Finding the pressure that gives ZrCdBr2O2 (P4mm) its wanted volume per atom

Calculations with PBE+D3(BJ) in VASP tell us at which pressure the volume per atom of ZrCdBr2O2 (P4mm) equals 18.1 Å³ within 0.1 Å³. Only the settings 0, 1, 2 and 4 GPa are available for a run, and the search stays within them.

At 0 GPa, the first calculation yields 19.1 Å³. So far the value is too high. We know that pressure lowers the volume per atom. This points to 1 GPa as the next setting, and it yields 18.5 Å³.

A straight line through the last two runs reaches the target at about 1.7 GPa. The nearest available setting is 2 GPa, and it gives 18.1 Å³. This lies within the tolerance, so the search stops after three runs.